The aim of this part of the work was to locate the pressure for which the lattice parameter a of TaNbN2 (Cm) equals 13.1484 Å within a tolerance of 0.0040 Å. The calculations were carried out with PBEsol in VASP. Since runs are possible only at 0, 3, 6 and 12 GPa, the answer is restricted to these values.

At 0 GPa, the initial run gives 13.1860 Å. It is known that pressure usually shortens the lattice parameters. As the current result was too high, this pointed to 6 GPa as the next setting, and the run there gave 13.1470 Å. This value lies within the tolerance, so the search was complete after two runs. An interpolation between the calculated points places the exact value of 13.1484 Å at approximately 5.78 GPa.